Search among crystals that contain gallium for a target elastic constant C13

I looked among 9 crystals that contain gallium for an elastic constant C13 of 40 GPa, within 5 GPa. The elastic constant C13 was calculated for one candidate after another, with SevenNet-0+D3(BJ) in SevenNet.

I start from the formation energies obtained in earlier calculations, which the table below gives for each candidate.

```
candidate    structure  formation energy (eV/atom)
GaInO3             R-3                       -1.79
Al2GaInO6        P-6m2                       -2.11
GaInTe2          P-6m2                       -0.29
Ga2TeSe          P-6m2                       -0.43
AlGaBi2O6        P-6m2                       -1.80
ScGa2BiO6           R3                       -2.17
Ga2In2TeSe3       P3m1                       -0.45
Ga4Te2SeS         P3m1                       -0.44
AlGaIn2O6        P-6m2                       -2.11
```

For crystals that contain gallium, earlier results indicate that a higher formation energy mostly goes with a smaller value of elastic constant C13, and I chose the candidates with this in mind.

The first candidate is Ga2TeSe, and its elastic constant C13 comes out as 11 GPa. The result lies below the target, so the next candidate was Ga2In2TeSe3, with a lower formation energy of -0.45 eV/atom. Its result is 13 GPa. That is too low, so I turned next to a crystal with a lower formation energy: GaInO3, whose formation energy is -1.79 eV/atom. It gives 119 GPa. I made three runs in total and did not find the crystal I was looking for. By the rule behind the search and the values obtained, its formation energy should lie between -1.79 eV/atom and -0.45 eV/atom. None of the candidates left untried falls in that window. The nearest value came from Ga2In2TeSe3, with 13 GPa.